# What share of Te replaced by Se brings MgTe (wurtzite) to the wanted lattice parameter c

Problem: find the share of Te replaced by Se for which the lattice parameter c of MgTe (wurtzite) is 7.394 Å, within 0.030 Å. Method: calculations with r2SCAN+D3(BJ), carried out in VASP. We are restricted to runs at 0, 16.7, 66.7, 83.3 and 100 %.

We start at 66.7 %. The result is 6.966 Å. The value is below the target. With only one run, the direction is not yet known, so we try 83.3 % as well and obtain 6.865 Å.

The direction was wrong, so we go to the other side and run at 16.7 %. The result is 7.297 Å. A linear estimate based on the last two runs gives about 2 %. Running at the nearest setting, 0 %, yields 7.407 Å. Since this value lies within the tolerance, no further run is needed.